For NaBrF (I4/mmm), the question is which pressure brings the minimum direct gap to 3.614 eV within 0.010 eV. Calculations with G0W0@PBE in VASP were used to find out. The crystal structures had already been relaxed with LDA before these calculations were done. Because the available runs cover just 0, 1.5, 3 and 4.5 GPa, the question can only be answered to the resolution of these settings.

I started at 0 GPa, which gives 3.780 eV.

The first run used the setting at one end of the available range, and the value it gave was too high. This meant that only the settings on one side of it were left to try, so the next run used 3 GPa, which gave 3.608 eV.

This is close enough to 3.614 eV to meet the tolerance, and so the search ended.

Interpolation between the runs places exactly 3.614 eV at about 2.90 GPa.